Calculations with GLLB-SC in GPAW were used to locate the biaxial strain in the (11-20) plane at which the minimum direct gap of CsClO3 (R3m) came to 8.339 eV, within 0.005 eV. The geometries were taken from an earlier relaxation with PBE. Only the settings -1.5, -0.75, 0, +0.75 and +1.5 % were available for the calculations.

The first run, at −0.75 %, gave 8.270 eV.

The result fell short of the target. Since one run could not indicate the direction, a further run followed at +0.75 %, which gave 8.319 eV.

A linear estimate from the last two runs placed the target near +1.36 %. The run at +1.5 %, the closest available setting, yielded 8.338 eV.

The target was met at +1.5 %, with 8.338 eV, after three runs.